The question is which of 13 crystals of four elements has a band gap of 1.43 eV to within 0.08 eV. The band gap is obtained candidate by candidate from revPBE+D3(BJ) calculations in SIESTA.

Each candidate has already had its formation energy calculated, and these earlier results are summarised below.

```
candidate    structure  formation energy (eV/atom)
Cs2IBrO6            Cm                       -0.98
MgCd2Te2Se        P3m1                       -0.46
Cd5HgSe3S3          Pm                       -0.54
K2AgSbCl6        Fm-3m                       -1.45
Cs2AgSbCl6       Fm-3m                       -1.58
BeHg4Te4Se         R3m                       -0.04
Cd5HgTe3S3          Pm                       -0.40
AlInSbAs            Pm                       -0.09
In8Te2Se3S3       P3m1                       -0.48
ZnCd2Te2Se        P3m1                       -0.26
CsKCd2Cl6        Fm-3m                       -1.69
La2SnS2N2        P-6m2                       -0.99
Al8Te2Se3S3       P3m1                       -0.63
```

Earlier results for crystals of four elements show that those with a higher formation energy mostly have a smaller band gap, and we use this to guide the choice of the next candidate.

In8Te2Se3S3 is calculated first, and its band gap is 0.20 eV. The value is too low. A lower formation energy should help, so we take K2AgSbCl6, whose formation energy is -1.45 eV/atom, and obtain 1.34 eV. Drawing a straight line through the last two results, we expect the target near a formation energy of -1.53 eV/atom. The closest remaining candidate is Cs2AgSbCl6 (-1.58 eV/atom), which yields 1.43 eV. The search is thus finished after three runs, since this crystal is the one we set out to find.